The aim was to find the thickness of a film with (10-10) faces that brings the minimum direct gap of KAgBr2 (P-3m1) to 2.981 eV, within a tolerance of 0.009 eV, on the basis of r2SCAN calculations carried out in GPAW. Runs can be carried out only at 3.7, 7.3, 11 and 14.7 Å, with no intermediate settings.

The search starts at 7.3 Å with a result of 2.952 eV. With the value below the target and only one point available, we added a run at 14.7 Å, which yields 2.699 eV. The last step went in the wrong direction, so the next run was made on the other side, at 3.7 Å, giving 2.975 eV. The value is within the tolerance, which ends the search.